# Searching crystals of the NiAs type for a target degree of spin polarisation near the Fermi level

Among 12 crystals of the NiAs type, we are looking for a degree of spin polarisation near the Fermi level of 88.8 %, within 3.0 %, calculating one candidate after another with PBEsol in VASP.

We already have the mean nearest-neighbour distance for all candidates from earlier work, as follows.

```
candidate  mean nearest-neighbour distance (Å)
CoNi                                      2.45
MnN                                       2.00
CoPd                                      2.60
GdAs                                      2.94
AlCo                                      2.46
CrSe                                      2.57
CoPt                                      2.61
MnTe                                      2.78
MnP                                       2.28
CoAg                                      2.67
GdN                                       2.48
FeS                                       2.28
```

Among crystals of the NiAs type, a larger mean nearest-neighbour distance has mostly gone with a higher degree of spin polarisation near the Fermi level in earlier results, so that is our guide here. We began with CoPd, whose degree of spin polarisation near the Fermi level comes out at 74.0 %. Too low. Going to a larger mean nearest-neighbour distance, we tried CoAg (2.67 Å) and got 73.9 %. With CoAg, the value went the wrong way. So the mean nearest-neighbour distance is only part of the picture, and we continue. Since we fell short, the next candidate is MnTe, whose mean nearest-neighbour distance is larger at 2.78 Å. It comes out at 33.7 %. The result for MnTe moved away from the target, against the rule of thumb, so the mean nearest-neighbour distance is not all that matters. We carry on with the search. Since we fell short, the next candidate is GdAs, whose mean nearest-neighbour distance is larger at 2.94 Å. It comes out at 86.8 %. This is the one we were looking for, found after four runs.